Out of 10 crystals that contain lead, we look for one with a minimum direct gap of 2.9 eV, within 0.1 eV, and compute the minimum direct gap one candidate at a time with PBE in the unnamed code. Here is the mean nearest-neighbour distance for each candidate, taken from earlier calculations.

| candidate | structure | mean nearest-neighbour distance (Å) |
|---|---|---|
| Be3PbO4 | P-62c | 1.7248 |
| PbSbClO2 | Cmcm | 2.4224 |
| WPbO4 | I4_1/a | 1.9425 |
| PbZrO3 | cubic perovskite | 2.2666 |
| CaTi2PbO6 | P4/mmm | 2.1103 |
| ZnPbSeS | R3m | 2.5045 |
| HfPbSO2 | P4/mmm | 2.3468 |
| SnPbTe2 | C2/m | 3.2266 |
| CdPbTe2 | P-4m2 | 2.9600 |
| Zr2TiPb3O9 | Amm2 | 2.0724 |

For crystals that contain lead, earlier results tell us something useful: when the mean nearest-neighbour distance is larger, the minimum direct gap is mostly smaller. So we let the mean nearest-neighbour distance steer the search.

First up is SnPbTe2. It comes out at 0.4 eV. Since we're below the target, we try Zr2TiPb3O9, with its smaller mean nearest-neighbour distance of 2.0724 Å. It gives 2.9 eV. This crystal meets 2.9 eV, and we need to look no further.